**Which biaxial strain in the (100) plane gives the target mean nearest-neighbour distance in ReSb4 (P-1)**

Which biaxial strain in the (100) plane gives ReSb4 (P-1) a mean nearest-neighbour distance of 2.6834 Å, within 0.0008 Å? This is found by calculation, with PET-OMat-S in UPET. Runs are possible only at -1, -0.5, 0, +0.5 and +1 %.

Starting at 0 %, the value comes out at 2.6760 Å. So far the result is too low. It is known that stretching a crystal usually moves its atoms apart. The search therefore moves to +1 %, which gives 2.6829 Å. That is within the tolerance, so the search ends here.